We sought the share of K replaced by Cs at which the mean nearest-neighbour distance of KH (rock salt) reaches 3.1233 Å, within 0.0200 Å, using PET-OMAD-S calculations in UPET. Runs can be carried out only at 0, 25, 50, 75 and 100 %, with no intermediate settings.

A first calculation at 50 % gives a value of 2.9859 Å.

With the value below the target and only one point available, we added a run at 100 %, which yields 3.1266 Å.

The result lies close enough to 3.1233 Å to fall within the tolerance, and no further runs are needed.